Here the goal is a lattice parameter c of 5.5109 Å for NiRuSi2 (P4/mmm), within 0.0020 Å, and the setting to vary is pressure. All runs use PBEsol in Quantum ESPRESSO. Runs were only possible at 0, 1.5, 3 and 6 GPa, so the answer is limited to those points.

I began at 6 GPa and got 5.4729 Å. The value so far is too low. Since pressure usually shortens the lattice parameters, the next setting to try is 1.5 GPa, which gave 5.5011 Å. Linearly, the last two runs point to about −0.1 GPa. I used 0 GPa, the nearest setting, and got 5.5116 Å. That is within tolerance of the target, so the search stops here.